Task: find the biaxial strain in the (0001) plane at which the in-plane stress of Ta3Nb2C5 (R-3m) reaches -6.8 GPa, within 0.6 GPa. Calculations use PBE in SIESTA 5.4.2. The calculations cover -1, -0.5, +0.5 and +1 %. No other settings are available.

The first run is at -0.5 %. It gives -3.2 GPa. The value so far is too high. Since more stretching needs more tensile stress, the next setting is -1 %. It gives -6.4 GPa. That meets the target of -6.8 GPa within the tolerance. No further runs are needed.